At which shear strain between [100] and [001] does the mean nearest-neighbour distance of CdPb2As2 (Cmc2_1) reach 2.851 Å, within 0.001 Å? This is answered by calculations with PBE in GPAW. Only the settings 0, +1.5, +3 and +4.5 % can be computed.

At 0 %, the starting point, the result is 2.853 Å. An extreme setting was used first, and the value it produced is above the target. Because no setting lies further out, the search proceeds inward to +1.5 %, which gives 2.851 Å. The result lies within the tolerance of the target value, and the search stops after two runs.